At which share of As replaced by Sb does the mean nearest-neighbour distance of MgGeAs2 (I-42d) reach 2.507 Å, within 0.010 Å? We answer this with HSE06 calculations in VASP. For this question, the workflow performs runs at 0, 25, 50, 75 and 100 % and at no intermediate setting.

We start at 0 % and obtain 2.480 Å. An extreme setting gives the first value, and that value is too low. The search therefore continues on the one remaining side with 50 %, which returns 2.552 Å.

From a linear estimate on the last two points, the target lies at about 19 %. The run at the nearest setting, 25 %, gives 2.504 Å. With the result inside the tolerance around the target of 2.507 Å, the search finishes after three runs.